The density of YScAlN3 (P3m1) depends on the strain along [1-100] under uniaxial stress. Using LDA in VASP, we search for the setting that brings it to 5.131 g/cm³, within 0.006 g/cm³. Only the settings -2.4, -1.2, 0, +1.2 and +2.4 % can be used in the calculations.

We begin at 0 % and obtain 5.102 g/cm³. The value obtained so far is too low. Since stretching a crystal usually lowers its density, the next run uses −2.4 %, which gives 5.162 g/cm³. A straight line through the last two runs reaches the target at about −1.2 %. The nearest available setting is −1.2 %, which gives 5.132 g/cm³. The result falls within the tolerance, and the search stops after three runs.

The table below lists all runs described above, in the order in which they were carried out.

| strain (%) | density (g/cm³) |
|---|---|
| 0 | 5.102 |
| −2.4 | 5.162 |
| −1.2 | 5.132 |